Which share of Pb replaced by Ge yields a mean nearest-neighbour distance of 2.4115 Å (within 0.0200 Å) for PbS (single layer)? We answer with LDA calculations in the unnamed code. The set of possible settings consists of 0, 25, 50, 75 and 100 % and nothing in between.

We begin with 0 %. The result is 2.6458 Å.

The run at the extreme setting returns a value above the target. This leaves settings on one side only, and the next candidate there is 50 %. It yields 2.4861 Å.

A straight line through the last two runs reaches the target at about 73 %. The nearest available setting, 75 %, gives 2.4137 Å.

The search ends at 75 %, where the value of 2.4137 Å meets the target, after three runs.